Question: at which strain along [110] under uniaxial stress does the mean nearest-neighbour distance of Mg2SiO4 (spinel) reach 1.770 Å, within 0.001 Å? Answered by calculations with LDA in SIESTA 5.4.2. Restriction: the setting is limited to -2.4, -1.6, -0.8 and 0 %.

Run 1 (0 %): 1.773 Å.

The value is too high. Given that stretching a crystal usually moves its atoms apart, the appropriate next setting is -0.8 %. The run with -0.8 % gives 1.770 Å. This is close enough to the target, and the search ends here after two runs.